## Finding the biaxial strain in the (001) plane at which Ta2WMo2 (Fmmm) reaches a target volume per atom

To answer at which biaxial strain in the (001) plane the volume per atom of Ta2WMo2 (Fmmm) reaches 16.8 Å³ within 0.1 Å³, runs with PBEsol in VASP are carried out. Within this work, runs are possible at -1.5, 0, +1.5 and +3 % and at no other settings.

The first run, at 0 %, gives 16.3 Å³. It is known that stretching a crystal usually gives it more volume. With the present value too low, the next run therefore uses +1.5 %, which yields 16.5 Å³. The last two runs, joined by a straight line, place the target at about +3.8 %. At +3 %, the nearest setting to that, the result is 16.8 Å³. This is within the tolerance, so the search ends here.